## Choosing the biaxial strain in the (100) plane for Pb6SeS5 (C2/m) to reach a set mean nearest-neighbour distance

The target is a mean nearest-neighbour distance of 2.964 Å for Pb6SeS5 (C2/m), to within 0.003 Å. Runs with PBEsol in VASP 6.6.1 at different values of the biaxial strain in the (100) plane are used to locate it. We were able to run the calculations at -3, -1.5, 0, +1.5 and +3 %, and at no other settings.

The first run, at 0 %, gives 2.947 Å. With the value too low, the choice of the next setting follows from the fact that stretching a crystal usually moves its atoms apart. Accordingly, +3 % is tried next, and it yields 2.962 Å. This is within the tolerance of the target, so the search ends here.